Candidates among crystals of three elements for a wanted band gap

The target was a band gap of 1.59 eV, within 0.10 eV. The candidates were 15 crystals of three elements. I calculated one at a time, with revPBE+D3(BJ) in CP2K.

Earlier calculations give the formation energy for each candidate:

| candidate | formation energy (eV/atom) |
|---|---|
| CsLiBr2 (P4/nmm) | -1.936 |
| Al3As2P (P3m1) | -0.437 |
| GaInP2 (Cm) | -0.285 |
| AlB6P7 (R3m) | -0.391 |
| MgPbS2 (P4/mmm) | -1.017 |
| InPbS2 (P4/mmm) | -0.594 |
| Ga4InSb5 (I-4m2) | -0.061 |
| GaIn3P4 (Amm2) | -0.218 |
| K5LiSe3 (P-62m) | -1.037 |
| AlGa6P7 (R3m) | -0.429 |
| Mg2As2O7 (C2/m) | -1.602 |
| AgTe2Se (I4/mmm) | -0.023 |
| Bi2Te2S (R3m) | -0.323 |
| ZnSnN2 (P3m1) | 0.173 |
| Mg5TeSe4 (I-4m2) | -1.070 |

For crystals of three elements, earlier results show a clear trend. A higher formation energy usually means a smaller band gap. So I picked candidates with that in mind.

1. First up was Mg5TeSe4. The result was 2.02 eV.
2. The result was above the target. So I went to a higher formation energy and chose MgPbS2 (-1.017 eV/atom). That gave 0.00 eV.
3. That falls short. A crystal with a lower formation energy should help, so I ran K5LiSe3, whose formation energy is -1.037 eV/atom. It gave 1.56 eV.

That matches 1.59 eV within the tolerance. This is the one. It took three runs.